We look for the number of layers that brings the band gap of BN (P-6m2) to 4.949 eV, allowing a deviation of 0.020 eV. The runs are r2SCAN calculations carried out in VASP 6.6.1. Before these calculations, the structures were relaxed with rev-vdW-DF2, which is not the method used for the values themselves. Here the available settings are 1, 2, 3 and 5 layers, and results exist for no others.

A first calculation at 1 layer yields 5.251 eV. We started at one end of the available settings, and the value there is too high. Only the settings on the opposite side can help, so the next run uses 3 layers and yields 5.001 eV. This moved towards the target but fell short, so we go further, to 5 layers, and obtain 4.936 eV. Since this lies within the tolerance of the target value, we stop here, having made three runs in total.